Using Quantum ESPRESSO at the PBEsol level, I search 12 crystals of space group P3m1 for an elastic constant C33 of 537.89 GPa, with a tolerance of 20.00 GPa, calculating one candidate at a time.

The volume per atom of each candidate is known from earlier calculations and is listed in the table below.

| candidate | volume per atom (Å³) |
|---|---|
| AlB2PN2 | 9.5 |
| Zn2Cd2SeS3 | 22.7 |
| MgCdTe2 | 33.9 |
| BaAlGeH | 20.7 |
| NbMoN | 12.7 |
| AlBN2 | 8.2 |
| CsRbSnF6 | 18.1 |
| CaGaSiH | 16.4 |
| Sc2AlInN4 | 13.4 |
| Cd3Te2S | 31.0 |
| Cd3HgTeSe3 | 29.9 |
| InAlN2 | 12.9 |

For crystals of space group P3m1, earlier results indicate that the elastic constant C33 is mostly lower where the volume per atom is larger. This guides my choice.

A first calculation for AlBN2 yields 640.12 GPa. The value lies above the target, so I select NbMoN, with a larger volume per atom of 12.7 Å³. I find 425.10 GPa. The last two results, joined by a straight line, place the target at a volume per atom of roughly 10.3 Å³. I take AlB2PN2, whose volume per atom of 9.5 Å³ is closest, and obtain 524.97 GPa. This crystal matches the target of 537.89 GPa within the tolerance, so it is the one I was looking for. The search took three runs.